The goal is a density of 6.402 g/cm³, within 0.100 g/cm³, found among 13 crystals that contain oxygen. The density of each candidate is calculated in turn with r2SCAN in VASP. For guidance, here is the known mean atomic mass of each candidate.

| candidate | mean atomic mass (u) |
|---|---|
| RbScTi2O6 (I-42m) | 32 |
| SiGeSn2O8 (Cmmm) | 39 |
| MgZn6SnO8 (Cm) | 41 |
| MgHfIn2O6 (P-3m1) | 53 |
| NaTlO (P6_3mc) | 81 |
| HfVRu2O8 (P-4m2) | 47 |
| NbAlPb2O6 (Pmm2) | 63 |
| FeRuSb2O6 (R3) | 50 |
| MgZn3O4 (Pc) | 36 |
| TiWO4 (Pmmm) | 49 |
| VGaO4 (Cmcm) | 31 |
| Sr4P2O (I4/mmm) | 61 |
| NaNiO2 (C2/m) | 28 |

Earlier results for crystals that contain oxygen show that those with a higher mean atomic mass mostly have a higher density. We use this to choose the next candidate.

Candidate one is VGaO4, which gives 4.434 g/cm³. The value falls short, so we pick MgHfIn2O6, with a higher mean atomic mass of 53 u. Its result is 6.952 g/cm³. That is too high, so next is a crystal with a lower mean atomic mass. This is TiWO4, at 49 u, and it gives 7.501 g/cm³. TiWO4 went the wrong way, which shows that the mean atomic mass alone does not settle it. Since the result is too high, we turn to MgZn3O4, which has a lower mean atomic mass (36 u). It gives 4.982 g/cm³. By a linear estimate, the target needs a mean atomic mass of about 43 u. Among the remaining crystals, MgZn6SnO8 is closest at 41 u. Its result is 5.470 g/cm³. Since the result is too low, we turn to HfVRu2O8, which has a higher mean atomic mass (47 u). It gives 6.370 g/cm³. Found it after six runs. The search ends.